Si (I4_1/amd): vary strain along [110] under uniaxial stress until the Fermi velocity is 12.712 ×10⁵ m/s (tolerance 0.010 ×10⁵ m/s). Calculated with PBEsol using VASP. Runs are available only at -2.4, -1.2, 0, +1.2 and +2.4 %.

First run at 0 % gives 12.630 ×10⁵ m/s. To see which way to go from a value that is too low, run at +1.2 %. It gives 12.718 ×10⁵ m/s. This is within the tolerance around the target of 12.712 ×10⁵ m/s, so the search ends here after two runs.